### Locating a crystal of a given minimum direct gap among crystals that contain aluminium

Which of 9 crystals that contain aluminium reaches a minimum direct gap of 3.63 eV within 0.10 eV? We answer this by calculating each candidate in turn with PBEsol in CP2K 2026.2. Earlier calculations give the formation energy of each candidate, as the table lists.

| candidate | structure | formation energy (eV/atom) |
|---|---|---|
| LaY2Al3O9 | Cm | −3.111 |
| Al3InO6 | R3 | −2.637 |
| GaAlN2 | R3m | −1.049 |
| Al2InSbAs2 | Cm | −0.230 |
| AlGaIn2S6 | R3 | −0.714 |
| Al2HgS4 | spinel | −0.918 |
| TaAlO4 | C2/m | −3.057 |
| AlGaO3 | R3m | −2.448 |
| LiAlBr4 | Cmmm | −1.350 |

The search draws on earlier results for crystals that contain aluminium, in which the minimum direct gap is mostly smaller where the formation energy is higher. We begin with AlGaIn2S6, which gives 0.98 eV. The value falls short, so we move to TaAlO4, with a lower formation energy of −3.057 eV/atom. It returns 4.52 eV. A linear estimate from the last two results suggests a formation energy of about −2.468 eV/atom. Among those left, AlGaO3 is closest with −2.448 eV/atom. Its result is 2.92 eV. From a linear estimate, the target lies at a formation energy of about −2.718 eV/atom. Among the candidates left, Al3InO6 is closest with −2.637 eV/atom, giving 3.68 eV. This crystal meets 3.63 eV, and the search concludes.